The search determines the biaxial strain in the (0001) plane at which the density of PtSe2 (CdI2 type) reaches 9.912 g/cm³ to within 0.006 g/cm³, using PBE+D3(BJ) calculations in VASP 6.6.1. Values exist only at -2.25, -1.5, -0.75 and 0 %, with no intermediate settings.

Initially, at 0 %, the value is 9.872 g/cm³.

It is known that stretching a crystal usually lowers its density. As the value obtained so far is too low, -1.5 % is chosen next and yields 9.955 g/cm³.

A linear estimate places the target at about -0.72 %. The run at the nearest setting, -0.75 %, yields 9.914 g/cm³.

This is within the tolerance of the target, and the search ends.